The task is to find, among 15 crystals of space group Pmm2 that contain carbon, one whose bulk modulus equals 135.7 GPa within 9.0 GPa. Calculations with PET-OMat-S in UPET are done one candidate at a time.

For each candidate, the formation energy has already been calculated. We collect these values here.

```
candidate,formation energy (eV/atom)
Si3GeC2,0.1752
Ta2Nb2CN2,-0.8440
NbVCN,-0.6775
TiTaCN,-0.7594
Si5Ge2SnC4,0.2850
TiWSiC,-0.1759
VWC2,-0.1938
Si5Ge2PbC4,0.4063
TaNbC2,-0.1858
Ta3Nb3C2N4,-0.9094
MoGeSnC,0.6403
TaMoCN,-0.6899
Ta3NbC4,-0.2060
NbW3C2N2,-0.4071
Zr3HfC2N2,-1.4299
```

We draw on earlier results for crystals of space group Pmm2 that contain carbon. In these, a higher formation energy usually comes with a lower bulk modulus. The search is guided accordingly. The first candidate is TiWSiC. Its bulk modulus comes out as 191.1 GPa. The result lies above the target. We therefore turn to a crystal with a higher formation energy: Si3GeC2, at 0.1752 eV/atom. Its value is 135.8 GPa. This is the crystal we were looking for.